## Exercise: setting the lattice parameter a of Si6GeC5 (Cm) by changing the share of Si replaced by Ga

We want to know at which share of Si replaced by Ga the lattice parameter a of Si6GeC5 (Cm) comes to 10.9970 Å, allowing 0.0070 Å either way. PBE calculations in the unnamed plane-wave code will tell us. The settings you can choose from are 0, 5.56, 8.33 and 16.67 %, and nothing in between can be run.

Our first run is at 0 %. The result is 10.8488 Å. With 8.33 %, the next run gives 10.9230 Å. This is the only direction left, because the first run used the last setting at one end of the range and its value was too low. Drawing a straight line through the last two results, we expect the target at about 16.6 %. We run at the closest available setting, 16.67 %, and get 10.9944 Å. This is within the tolerance, so the search ends here.